We have 9 crystals that contain germanium and want the one whose minimum direct gap is 1.3 eV, within 0.1 eV. Each candidate gets its own GLLB-SC calculation in GPAW, one after another. The starting point is a set of structures relaxed with rev-vdW-DF2, a different method from the one behind these results.

For every candidate the mean atomic mass is already known, and here it is:

```
candidate          mean atomic mass (u)
GeTe (Ibam)                      100.11
GeSnTeSe (P2_1/m)                 99.48
Ge3SnTeSe3 (Pm)                   87.64
GeF2 (fluorite)                   36.88
Sc2Ge2Te5 (P-3m1)                 97.02
Ge4Se3S (P2_1)                    69.94
Ge8TeSe4S3 (Pm)                   70.04
GeSnO2 (Cmc2_1)                   55.83
GeSnBi4Se8 (C2/m)                118.50
```

Among earlier results for crystals that contain germanium, those with a higher mean atomic mass mostly have a smaller minimum direct gap, so that is what guides the choice here. The first calculation is for Ge4Se3S, and the result is 1.6 eV. We're above the target, so we pick Ge8TeSe4S3, whose mean atomic mass of 70.04 u is higher. That gives 1.3 eV. With that result, close to 1.3 eV, this crystal is the one the search was looking for.